Among 11 films that contain phosphorus, one was sought whose electron affinity came to 4.6 eV, to within 0.1 eV. The candidates were calculated one by one with SCAN, using VASP. All structures used here had first been relaxed with PBE. The band gap of each candidate was known from earlier calculations and is listed in the following table.

```
candidate           crystal structure                    film  band gap (eV)
In3SbAsP(100)                       –  9 Å, As at the surface          0.703
In2PN(11-20)                     P3m1                   9.7 Å          0.439
In6BiSb2AsP2(100)                   –  9 Å, Bi at the surface          0.343
Al2Ga3As3P2(11-20)                R3m                   4.0 Å          2.051
MgGeP2(110)                     I-42d                   4.1 Å          1.550
Al4GaP5(11-20)                    R3m                   7.8 Å          1.684
GaPSe4(100)                       I-4                  12.0 Å          1.597
BP(110)                   zinc blende                   9.6 Å          0.789
GaInAsP(11-20)                    R3m                   6.2 Å          0.721
AlGa2SbPN(010)                      –  7 Å, Sb at the surface          1.689
AlGa2AsPN(010)                      –  7 Å, As at the surface          2.042
```

For films that contain phosphorus, earlier work had found that the electron affinity tended to be smaller when the band gap was larger. This served as a guide in choosing candidates.

Starting with Al4GaP5(11-20), the calculation gave 4.3 eV. The value lay below the target. The next candidate therefore had a smaller band gap: MgGeP2(110), with 1.550 eV, which gave 4.3 eV. As the value was below the target, GaInAsP(11-20) was calculated next, having a smaller band gap, 0.721 eV. It gave 4.6 eV. It was thus the crystal that had been looked for, with a result matching the target of 4.6 eV.